**Lattice parameter c of GaAl3N4 (P-4m2) as a function of pressure**

This search uses PBEsol in VASP to find out at which pressure the lattice parameter c of GaAl3N4 (P-4m2) comes to 8.659 Å, within 0.010 Å. Runs can be done only at 0, 5, 10, 15 and 20 GPa, and at no other settings.

At 15 GPa, the first result is 8.596 Å. The value so far is too low. Since pressure usually shortens the lattice parameters, the next run uses 5 GPa, which gives 8.723 Å. Drawing a straight line through the last two results puts the target near 10.0 GPa. We run the nearest available setting, 10 GPa, and get 8.657 Å. That is within tolerance of the target, so the search stops here after three runs.